### A target density among crystals that contain zinc

There are 12 crystals that contain zinc to choose from. We want a density of 17.9 g/cm³, with a tolerance of 0.1 g/cm³. VASP 6.6.1 computes one candidate at a time with PBEsol.

Below, each candidate appears with its known mean atomic mass.

```
candidate           mean atomic mass (u)
ZnAu7 (P2/m)                       180.5
Zn3PbTe2Se2 (Cm)                   102.1
ZnSe (P6_222)                       72.2
ZnAgH2 (P4/mmm)                     43.8
Mg2ZnCdSe4 (P3m1)                   67.8
Zn3HgSe4 (Cm)                       89.1
ZnCd2Te3 (Imm2)                    112.2
Mg3ZnCd2Se6 (Cm)                    69.7
MgZn2CdTe4 (Pm)                     97.2
CaZn2O3 (P3m1)                      36.5
K2MgZnH6 (Fm-3m)                    17.4
Mg2Zn9SnO12 (P31m)                  39.5
```

Earlier results for crystals that contain zinc show a pattern. Those with a higher mean atomic mass mostly have a higher density. This guides the choice.

First candidate: Mg2Zn9SnO12, with a density of 5.3 g/cm³. The result lies below the target. So we move to a higher mean atomic mass. ZnAu7, with 180.5 u, gives 18.0 g/cm³. This crystal fits. The search is complete after two runs.